Among crystals of space group P3m1 that contain sulfur: a crystal with a target transverse speed of sound

Among 11 crystals of space group P3m1 that contain sulfur, the one with a transverse speed of sound of 1.267 km/s, within 0.030 km/s, is sought. The transverse speed of sound is calculated for one candidate at a time, with PET-MAD-S 1.6+D3(BJ) in UPET 0.3.1. Earlier calculations give the following values of mean nearest-neighbour distance for the candidates.

```
candidate    mean nearest-neighbour distance (Å)
MgZnHgS3                                  2.4062
BeCdSeS                                   2.2866
Hg3SeS2                                   2.5809
Mg2TeS                                    2.5270
Mg3CdSeS3                                 2.4592
Cd6SeS5                                   2.5399
In2CS                                     2.2679
MgCdHgS3                                  2.4918
Zn3CdSeS3                                 2.3522
Zn4Hg4Te5S3                               2.5563
Zn2Cd4TeS5                                2.4497
```

It has been found for crystals of space group P3m1 that contain sulfur that, where the mean nearest-neighbour distance is larger, the transverse speed of sound is mostly lower. This guides the search.

The first choice is In2CS, with a result of 2.398 km/s. This is too high. So a crystal with a larger mean nearest-neighbour distance is taken next: Hg3SeS2, with 2.5809 Å. It gives 1.253 km/s. This crystal meets the requirement. The search is finished after two runs.